This search looks for the biaxial strain in the (11-20) plane that gives Si (P6_3/mmc) a volume per atom of 19.678 Å³, with a tolerance of 0.050 Å³. All runs use SCC-DFTB in DFTB+. Runs are available only at -3.6, -2.4, -1.2 and 0 %.

A first calculation at 0 % yields 20.368 Å³. It is known that stretching a crystal usually gives it more volume. The value so far being too high, −2.4 % was chosen next and gave 19.691 Å³. This lies within the tolerance of the target, so the search ends.